For NaCl (rock salt), the share of Cl replaced by Br is sought that gives a volume per atom of 23.1 Å³ to within 0.2 Å³. Each setting is evaluated with PET-OMAD-S in UPET 0.3.1. Because the runs were restricted to 0, 25, 50, 75 and 100 %, intermediate settings are not considered here.

A first calculation is made at 75 % and gives 25.2 Å³. Too high a value after one run leaves the direction open, so 100 % is tried next and gives 26.1 Å³.

A straight line through the last two runs reaches the target at about 17 %. The nearest available setting is 25 %, which gives 23.1 Å³. With this value inside the tolerance, no further runs are needed.